## Finding a crystal with a set formation energy among crystals of space group I4/mmm

Out of 15 crystals of space group I4/mmm, we wanted the one whose formation energy is −0.481 eV/atom, give or take 0.100 eV/atom. Each candidate was calculated in turn with PBE, using Quantum ESPRESSO 7.5. Previous calculations provide the mean nearest-neighbour distance of all candidates, as follows:

```
candidate      mean nearest-neighbour distance (Å)
SnPb2S3                                     2.9427
LaFe2Si2                                    2.4659
ZrH2                                        2.0835
Sr3Hf2O7                                    2.2023
Fe12Pt2SiGe                                 2.5218
Ge2SnTe3                                    2.9917
BaMgAs                                      2.8173
VAl3                                        2.6628
Sr4ZrHf2NbO12                               2.2217
Fe2Ni5Ir                                    2.5398
Ba2CuSb2O6                                  2.1963
CsMn2P2                                     2.5489
Ti2Zn                                       2.8228
Mg4ZnO5                                     2.1224
Co4Cu3Ag                                    2.5118
```

For crystals of space group I4/mmm, earlier results suggest a trend: the mean nearest-neighbour distance and the formation energy tend to rise together, so those with a larger mean nearest-neighbour distance mostly have a higher formation energy. This guides which one to pick.

1. I started with Sr3Hf2O7, which gives −3.244 eV/atom.
2. Since the value falls short, the next candidate is SnPb2S3, whose mean nearest-neighbour distance of 2.9427 Å is larger. The result is −0.508 eV/atom.

This is close enough to the target of −0.481 eV/atom, so the search ends here, after two runs.